The aim is to find the shear strain between [001] and [110] at which the minimum direct gap of KTaO3 (cubic perovskite) reaches 4.836 eV, within 0.010 eV. This is determined by a series of GLLB-SC calculations in GPAW. The crystal structures used in these calculations had previously been relaxed with r2SCAN. Within this study, a crystal can be evaluated at 0, +1.8, +3.6 and +5.4 % only.

At 0 %, the initial calculation yields 4.975 eV.

The first run lay at the limit of the available settings, and its value is too high. Of the settings left, +3.6 % is taken next. The result is 4.832 eV. This value satisfies the tolerance, and the search therefore ends.